**Finding a crystal with a wanted volume per atom among crystals that contain magnesium**

Using SIESTA with WC, the volume per atom is calculated for one candidate at a time, to find which of 10 crystals that contain magnesium has a value of 28.8 Å³, within 0.7 Å³.

The following table gives the mean atomic mass of all candidates, which is known beforehand.

```
candidate          mean atomic mass (u)
Mg3Zn3Cd2O8 (Cm)                   38.9
MgCd2Se2S (P3m1)                   73.2
Na4MgAg (I422)                     37.4
MgRu (P4/mmm)                      62.7
MgPd (P4/mmm)                      65.4
MgZn2S3 (I-4m2)                    41.9
MgZrN2 (R-3m)                      35.9
Mg3HgTe2S2 (P3m1)                  74.1
MgTiO3 (R-3)                       24.0
CaMg2Bi2 (P-3m1)                  101.3
```

For crystals that contain magnesium, previous calculations suggest that a higher mean atomic mass usually goes together with a larger volume per atom. The search made use of this trend.

MgZn2S3 is calculated first, with a result of 20.7 Å³. This is too low, so the next candidate has a higher mean atomic mass: MgPd, with 65.4 u. It gives 15.7 Å³. The result for MgPd moved away from the target, against the rule of thumb, so the mean atomic mass is not all that counts. The search goes on from here. Since the result is below the target, a crystal with a higher mean atomic mass is chosen next. This is Mg3HgTe2S2, whose mean atomic mass is 74.1 u, and it gives 28.2 Å³. This result is close enough to the target of 28.8 Å³, so the search ends with this crystal after three runs.